### A crystal with a specified elastic constant C12 from among crystals that contain ruthenium

Calculations with GPAW at the LDA level were carried out candidate by candidate to find which of 14 crystals that contain ruthenium has an elastic constant C12 of 190.73 GPa within 3.00 GPa.

From earlier calculations, the formation energy is available for all candidates. These values are listed below.

```json
[
  {"candidate": "AlRu", "structure": "CsCl type", "formation energy (eV/atom)": -0.6192},
  {"candidate": "VRu", "structure": "CsCl type", "formation energy (eV/atom)": -0.1923},
  {"candidate": "TaRuW2", "structure": "F-43m", "formation energy (eV/atom)": -0.0283},
  {"candidate": "TaRuWMo", "structure": "F-43m", "formation energy (eV/atom)": -0.0812},
  {"candidate": "CoRuSi2", "structure": "P4/mmm", "formation energy (eV/atom)": -0.5832},
  {"candidate": "Pd3Ru", "structure": "Cu3Au type", "formation energy (eV/atom)": 0.1989},
  {"candidate": "TiTaRuW", "structure": "F-43m", "formation energy (eV/atom)": -0.1370},
  {"candidate": "TaNbRuW", "structure": "F-43m", "formation energy (eV/atom)": -0.1083},
  {"candidate": "Al2CoRu", "structure": "P4/mmm", "formation energy (eV/atom)": -0.6349},
  {"candidate": "RuGe", "structure": "CsCl type", "formation energy (eV/atom)": -0.2866},
  {"candidate": "Ga2NiRu", "structure": "P4/mmm", "formation energy (eV/atom)": -0.4005},
  {"candidate": "Ni3Ru", "structure": "Cu3Au type", "formation energy (eV/atom)": 0.1466},
  {"candidate": "RuSi", "structure": "CsCl type", "formation energy (eV/atom)": -0.6673},
  {"candidate": "GaRu", "structure": "CsCl type", "formation energy (eV/atom)": -0.3177}
]
```

For crystals that contain ruthenium, earlier results indicate that the elastic constant C12 is mostly higher where the formation energy is higher. We use this to guide the choice.

We began with TaRuW2, whose elastic constant C12 comes out as 224.68 GPa. As the result is too high, GaRu was taken next because of its lower formation energy, -0.3177 eV/atom, and it gives 191.43 GPa. As this value agrees with 190.73 GPa within the tolerance, this is the crystal sought, and the search ends here.